# Locating a target transverse speed of sound within a set of crystals of space group Cm that contain nitrogen

The aim was to identify, among 11 crystals of space group Cm that contain nitrogen, a crystal whose transverse speed of sound is 3.8 km/s to within 0.1 km/s, with each candidate calculated in turn by MACE-MPA-0 in MACE 0.3.16.

Table entries below give the volume per atom of each candidate as known from earlier calculations.

| candidate | volume per atom (Å³) |
|---|---|
| Zr3Ti3WN7 | 10.89 |
| ScAlIn4N6 | 14.81 |
| Zr3Ti3MoN7 | 10.90 |
| AlGa3InAs4N | 21.61 |
| Ta3Nb4VC5N3 | 11.21 |
| TaNb3N4O4 | 14.06 |
| Zr3Ti3CrN7 | 10.70 |
| YAl4Ga3N8 | 11.91 |
| ZrNb2CrN4 | 10.90 |
| YSc2In3N6 | 12.84 |
| Ta3Nb4VC6N2 | 11.31 |

Earlier results for crystals of space group Cm that contain nitrogen show that those with a larger volume per atom mostly have a lower transverse speed of sound. This guides the choice among the candidates.

The first candidate is AlGa3InAs4N, with a calculated transverse speed of sound of 2.5 km/s. Since the result falls short of the target, we moved to a smaller volume per atom and calculated TaNb3N4O4 (14.06 Å³), obtaining 3.2 km/s. Being too low, this led us to a candidate with a smaller volume per atom, namely Zr3Ti3CrN7 (10.70 Å³), for which the calculation gives 4.3 km/s. A linear estimate from the last two results places the target near a volume per atom of 12.23 Å³. The closest remaining candidate is YAl4Ga3N8, with 11.91 Å³. It gives 4.1 km/s. On a linear estimate from the two most recent results, the target corresponds to a volume per atom near 13.72 Å³. The closest remaining candidate is YSc2In3N6, at 12.84 Å³. Its result is 3.7 km/s. As this value agrees with 3.8 km/s within the tolerance, this is the crystal sought, and the search ends here.